# Finding the biaxial strain in the (100) plane that gives NbCoRuMo (Pmmm) the wanted density

We look for the biaxial strain in the (100) plane that brings the density of NbCoRuMo (Pmmm) to 10.538 g/cm³, to within 0.008 g/cm³, calculating with LDA in VASP. Calculations were possible only at -1, -0.5, 0, +0.5 and +1 %.

Starting with 0 %, we get 10.501 g/cm³. The value so far is too low. Since stretching a crystal usually lowers its density, the next setting should lie on the side that corrects this, so we try −1 %, which gives 10.580 g/cm³.

A straight line through the last two runs reaches the target at about −0.47 %. The nearest available setting is −0.5 %, which gives 10.540 g/cm³. The result is within the tolerance, so the search is complete after three runs in total.

The table below lists all the runs described above, in the order in which they were made.

```
strain (%),density (g/cm³)
0,10.501
-1,10.580
-0.5,10.540
```